Comparing crystals of four elements against a target effective hole mass

Calculations with optB86b-vdW, run in VASP, are made one candidate at a time to find which of 12 crystals of four elements reaches an effective hole mass of 1.0 mₑ, within 0.1 mₑ. These calculations start from structures that had already been relaxed with PBE. The table lists the band gap of each candidate, taken from earlier calculations.

<table>
<tr><th>candidate</th><th>structure</th><th>band gap (eV)</th></tr>
<tr><td>BaTi2SnO6</td><td>I4mm</td><td>1.5</td></tr>
<tr><td>BaSn2PbO6</td><td>I-42m</td><td>1.2</td></tr>
<tr><td>Zn8Te3Se2S3</td><td>Pm</td><td>0.8</td></tr>
<tr><td>BaMgTeS</td><td>R3m</td><td>1.7</td></tr>
<tr><td>HfZn2GeO6</td><td>R3</td><td>2.8</td></tr>
<tr><td>PbSbPO6</td><td>P312</td><td>2.5</td></tr>
<tr><td>ScTaSi2O8</td><td>I-4m2</td><td>3.6</td></tr>
<tr><td>Pb2BrClF2</td><td>P4mm</td><td>3.0</td></tr>
<tr><td>PbBiSbO6</td><td>P312</td><td>0.9</td></tr>
<tr><td>BaMgTeSe</td><td>R3m</td><td>1.7</td></tr>
<tr><td>PbSbAsO6</td><td>P312</td><td>2.0</td></tr>
<tr><td>Pb4Te2SeS</td><td>Pmm2</td><td>0.5</td></tr>
</table>

For crystals of four elements, earlier results suggest that the band gap and the effective hole mass tend to rise together. Candidates with a larger band gap are therefore expected to have a larger effective hole mass.

1. First in line is HfZn2GeO6, with a calculated value of 3.5 mₑ.
2. Too high. A smaller band gap should help, so Pb4Te2SeS (0.5 eV) comes next and yields 0.1 mₑ.
3. A linear estimate based on the last two results points to a band gap of about 1.1 eV, and BaSn2PbO6, the nearest remaining candidate at 1.2 eV, yields 1.7 mₑ.
4. Next comes PbBiSbO6, whose band gap of 0.9 eV is closest to the linear estimate of 0.9 eV. Its result is 0.7 mₑ.

No match was found. The expected band gap lies between 0.9 eV and 1.2 eV, based on the results collected and on the rule that steered the search. None of the candidates not yet tried falls inside this interval. The one that came closest was PbBiSbO6, with 0.7 mₑ.